Target for this series: a mean nearest-neighbour distance of 2.433 Å for ZnCdSeS (P3m1), within 0.001 Å, by adjusting the biaxial strain in the (0001) plane. Calculations are done with PBEsol in VASP. It should be recorded that runs were possible at -3, -2, -1 and 0 % and at no other settings.

At 0 %, the result was 2.449 Å. It is known that stretching a crystal usually moves its atoms apart. As the present value is too high, the search moved to -2 %, which gave 2.438 Å. A straight line through the last two runs reaches the target at about -2.9 %. The nearest available setting, -3 %, gave 2.432 Å. The target is thus met within the tolerance, and the search concludes.